We search for the biaxial strain in the (001) plane at which the density of NbW2Mo2 (Fmm2) reaches 13.762 g/cm³ within 0.020 g/cm³, using PBEsol calculations in VASP. The available settings are limited to -1.5, -0.75, 0, +0.75 and +1.5 %.

At 0 %, the first calculation yields 13.662 g/cm³. So far the result is too low. From physics, stretching a crystal usually lowers its density. This points to −1.5 %, and the run gives 13.888 g/cm³.

A linear estimate from the last two runs places the target near −0.66 %. We run the closest available setting, −0.75 %, and obtain 13.774 g/cm³. This lies within the tolerance of the target, and the search ends here.

All runs from the procedure above appear in the following table in the order we carried them out.

| strain (%) | density (g/cm³) |
|---|---|
| 0 | 13.662 |
| −1.5 | 13.888 |
| −0.75 | 13.774 |